To find the pressure at which the maximum zone-centre phonon frequency without LO shift of AlPd (CsCl type) comes to 285.9 cm⁻¹, give or take 3.0 cm⁻¹, I did a series of revPBE runs in Quantum ESPRESSO 7.5. Runs are possible at 0, 5, 10 and 20 GPa and at no other settings.

The first run, at 0 GPa, gives 220.0 cm⁻¹. The next run uses 5 GPa and gives 238.9 cm⁻¹. I chose it because the first run, made at the extreme setting, gave a result that was too low, so only settings on one side were left. A straight line through the last two runs reaches the target at about 17.4 GPa. The nearest setting available is 20 GPa, which gives 284.0 cm⁻¹. This meets the target of 285.9 cm⁻¹ within the tolerance, and I stopped after three runs.

All runs mentioned so far, in the order I made them:

\begin{tabular}{lr}
\hline
pressure (GPa) & max. phonon at Γ, no LO shift (cm⁻¹) \\
\hline
0 & 220.0 \\
5 & 238.9 \\
20 & 284.0 \\
\hline
\end{tabular}